### A crystal of required density, sought among crystals that contain zinc

This entry seeks a crystal with a density of 6.090 g/cm³, within 0.100 g/cm³, among 10 crystals that contain zinc. Each candidate is calculated in turn with PET-MAD-S 1.6, using UPET 0.3.1.

For all candidates the mean atomic mass is available in advance:

```json
[
  {"candidate": "MgZn3Bi2S", "structure": "P4/mmm", "mean atomic mass (u)": 96},
  {"candidate": "Zn2Cd3Se2S3", "structure": "Cm", "mean atomic mass (u)": 72},
  {"candidate": "Mg2ZnAs2P4", "structure": "P-42m", "mean atomic mass (u)": 43},
  {"candidate": "Zn2Cd2TeS3", "structure": "Pm", "mean atomic mass (u)": 72},
  {"candidate": "Rb2K2ZnP2", "structure": "R3m", "mean atomic mass (u)": 54},
  {"candidate": "Zn2CdHg3S6", "structure": "P3m1", "mean atomic mass (u)": 86},
  {"candidate": "CaZn5", "structure": "P6/mmm", "mean atomic mass (u)": 61},
  {"candidate": "ZnCd3S4", "structure": "Cmmm", "mean atomic mass (u)": 66},
  {"candidate": "Zn2SnTe3", "structure": "I4/mmm", "mean atomic mass (u)": 105},
  {"candidate": "RbZnH3", "structure": "cubic perovskite", "mean atomic mass (u)": 31}
]
```

The choice is guided by earlier results for crystals that contain zinc, in which a higher mean atomic mass is mostly accompanied by a higher density.

Rb2K2ZnP2 is taken first. Its density is 2.469 g/cm³. The result falls short of the target. The next candidate is therefore Zn2SnTe3, whose mean atomic mass is higher at 105 u, and it yields 6.619 g/cm³. The straight line through the two most recent results meets the target at a mean atomic mass of about 98 u. Nearest of the rest is MgZn3Bi2S, at 96 u, with a result of 6.241 g/cm³. Linear estimation from the last two results points to a mean atomic mass near 92 u. Zn2CdHg3S6, whose mean atomic mass is 86 u, is the closest left, and it gives 6.059 g/cm³. As the value meets the target of 6.090 g/cm³ within the tolerance, the search ends with this crystal.